Crystals that contain strontium: a search on mean nearest-neighbour distance

Target: a mean nearest-neighbour distance of 2.665 Å, within 0.030 Å. The candidates are 10 crystals that contain strontium. We run BEEF-vdW calculations in VASP, one crystal after another. Each candidate comes with a known mean atomic mass, shown here.

| candidate | mean atomic mass (u) |
|---|---|
| BaSrCu2Ge6 (Amm2) | 78.78 |
| BaSrZr2O6 (R3m) | 50.34 |
| SrCuGe3 (Fmm2) | 73.81 |
| Sr2Sb2S3O2 (C2/m) | 60.77 |
| SrCo2O3 (Cmmm) | 42.25 |
| SrBiAsO6 (P312) | 51.95 |
| Sr2SiO4 (I4/mmm) | 38.19 |
| Sr2SnO4 (I4/mmm) | 51.14 |
| Sr3InO (Pm-3m) | 78.74 |
| Sr2NbAlO6 (Fm-3m) | 39.11 |

For crystals that contain strontium, earlier results link mean atomic mass and mean nearest-neighbour distance. A higher mean atomic mass usually means a larger mean nearest-neighbour distance. The choice follows that link.

For Sr2NbAlO6, the first candidate, we get 2.111 Å. Since the value is too low, we look for a higher mean atomic mass. Sr2Sb2S3O2 has 60.77 u. It gives 2.358 Å. Below target. The next choice is SrCuGe3, with a higher mean atomic mass of 73.81 u. Its result is 2.682 Å. This is the crystal the search was after. It took three runs to find it.